Search over biaxial strain in the (001) plane for a target mean nearest-neighbour distance of Al4NiRu (I4/mmm)

For Al4NiRu (I4/mmm), I searched for the biaxial strain in the (001) plane that brings the mean nearest-neighbour distance to 2.4949 Å ± 0.0010 Å. All runs used PBEsol in VASP 6.6.1. My runs are restricted to a fixed set of settings, namely -1.5, -1, -0.5 and 0 %.

I started at -0.5 % and obtained 2.4876 Å.

The value so far is too low. Since stretching a crystal usually moves its atoms apart, I moved to 0 %, which gave 2.4948 Å. The result lies within the tolerance of the target, so no further runs are needed.